**Finding the thickness of a film with (11-20) faces that gives AlGa2InAs4 (R3m) a chosen ionisation energy**

We want to find the thickness of a film with (11-20) faces at which the ionisation energy of AlGa2InAs4 (R3m) reaches 5.08 eV, within 0.01 eV. To answer this, we run PBE calculations in VASP 6.6.1. Keep in mind that runs are possible at 4.1, 6.2, 8.3 and 10.3 Å and at no other settings.

We begin at 4.1 Å, which gives 5.30 eV. Too high at the first, end-of-range setting. That leaves settings on one side only. The next, 6.2 Å, gives 5.08 eV. The result is within the tolerance of the target value, so no further runs are needed. In total the search took two runs.